## Tuning the density of CaTi2PbO6 (P4/mmm) by pressure

Target: density of CaTi2PbO6 (P4/mmm) equal to 6.144 g/cm³, tolerance 0.007 g/cm³. Variable: pressure. Method: PBE. Program: SIESTA. Runs are available only at the following settings: 0, 1.5, 3 and 4.5 GPa.

The first run is made at 1.5 GPa and gives 6.051 g/cm³.

The current result is too low. It is known that pressure raises the density. Accordingly, 3 GPa is chosen next. Result: 6.100 g/cm³.

Assuming a linear dependence between the last two runs gives 4.3 GPa. The closest setting available, 4.5 GPa, yields 6.148 g/cm³.

The result agrees with the target of 6.144 g/cm³ within the tolerance. The search is complete after three runs.

Each run described above appears below, ordered by time of execution.

| pressure (GPa) | density (g/cm³) |
|---|---|
| 1.5 | 6.051 |
| 3 | 6.100 |
| 4.5 | 6.148 |